Objective: a density of 11.979 g/cm³ ± 0.200 g/cm³ among 12 crystals that contain nitrogen. Method: MACE-MPA-0 in MACE, one candidate per run. Values of mean atomic mass, available for all candidates, are given in the following table.

| candidate | mean atomic mass (u) |
|---|---|
| TaNb3N4 (C2) | 64.5 |
| Nb7MoN8 (Pmm2) | 53.6 |
| Y2Sc3N5 (R-3m) | 38.3 |
| Lu2ScInN4 (I-4m2) | 70.7 |
| TaMoN2 (P-3m1) | 76.2 |
| Zr3HfNbN5 (Imm2) | 61.5 |
| Y2Sc2AlInN6 (P2/m) | 41.1 |
| TaNbCN (P-6) | 75.0 |
| AlGa2As2N (Pm) | 55.0 |
| Sc3GaN4 (C2/m) | 32.6 |
| ZnInSiN3 (Cc) | 41.7 |
| Ti4Nb2CN5 (P-3m1) | 38.3 |

Earlier results for crystals that contain nitrogen show that those with a higher mean atomic mass mostly have a higher density. This guides the choice of candidates.

The first candidate is AlGa2As2N. Its density comes out as 4.858 g/cm³. Since the result is below target, TaMoN2 is chosen for its higher mean atomic mass of 76.2 u. It gives 12.030 g/cm³. That matches the target of 11.979 g/cm³, so this crystal is the one sought. The search is complete after two runs.